## Which biaxial strain in the (001) plane gives Mg5ZnO6 (Cmmm) the wanted volume per atom

The question for Mg5ZnO6 (Cmmm) is which biaxial strain in the (001) plane gives a volume per atom of 9.34 Å³ within 0.01 Å³. Runs with PBEsol in VASP 6.6.1 settle it. Runs are possible only at -1, -0.5, 0, +0.5 and +1 %, so the answer is limited to these settings.

The search begins at 0 %, which gives 9.40 Å³. The current result is too high, and stretching a crystal usually gives it more volume. The search accordingly continues with −1 % and obtains 9.28 Å³. A straight line through the last two runs reaches the target at about −0.50 %. The nearest available setting is −0.5 %, which gives 9.34 Å³. The result is close enough to 9.34 Å³, and no further runs are needed.